The search for a given band gap among crystals that contain phosphorus

The question considered here is which of 8 crystals that contain phosphorus reaches a band gap of 4.272 eV to within 0.010 eV. Calculations in VASP with M06-SX address it, candidate by candidate. Prior to these calculations, the crystal structures were relaxed with HSE06. For all candidates, the mean atomic mass is known in advance and is given below.

```
candidate             mean atomic mass (u)
ZnSnP2 (I-42d)                        61.5
Zn2GaPN4 (I-4)                        35.9
Zn4SiSn3P8 (C2)                       55.8
ZnSiP2 (I-42d)                        38.9
Zn2SiSnP4 (I-4)                       50.2
CdGeP2 (I-42d)                        61.7
ZnSnAsP (I2_12_12_1)                  72.5
Zn4Si3SnP8 (C2)                       44.5
```

As earlier results for crystals that contain phosphorus show, those with a higher mean atomic mass mostly have a smaller band gap, and this relationship informs the order in which candidates are examined.

Starting with Zn4SiSn3P8, the calculated band gap is 2.055 eV. This value is too low, so a crystal with a lower mean atomic mass is considered next: Zn2GaPN4, whose mean atomic mass is 35.9 u. It gives 4.274 eV. The deviation from the target lies within the tolerance. This crystal is accordingly the one sought, found after two runs.